Using UPET 0.3.1 and PET-MAD-S 1.6, the transverse speed of sound of 11 crystals that contain lead is calculated candidate by candidate until one reaches 1.38 km/s within 0.03 km/s.

Already available for each candidate is its mean atomic mass, as listed here.

| candidate | mean atomic mass (u) |
|---|---|
| GeSnPb4 (P3m1) | 170.02 |
| Si5Pb3 (Cm) | 95.25 |
| TlPt5Pb (P4/mmm) | 198.14 |
| Al2Pb (Immm) | 87.05 |
| Ga2SnPbAs2P2 (Cm) | 84.64 |
| Pb5SeS4 (C2/m) | 124.32 |
| HgPbSe2 (P4/mmm) | 141.43 |
| Si5Ge4PbC2 (Cm) | 55.18 |
| Pb4CI4 (I4/mmm) | 149.82 |
| Pb6Te5Se (P2/m) | 163.35 |
| SiGe4Sn2Pb (Pm) | 95.40 |

Earlier results for crystals that contain lead show that those with a higher mean atomic mass mostly have a lower transverse speed of sound. This guides the choice of the next candidate.

For Ga2SnPbAs2P2, the first candidate, the result is 2.10 km/s. To bring the value down, HgPbSe2 is calculated (mean atomic mass 141.43 u, higher): 1.65 km/s. The last two results, joined by a straight line, point to a mean atomic mass of about 175.50 u. Nearest among those left is GeSnPb4 (170.02 u), which yields 1.38 km/s. Since this crystal meets the target, the search is complete after three runs.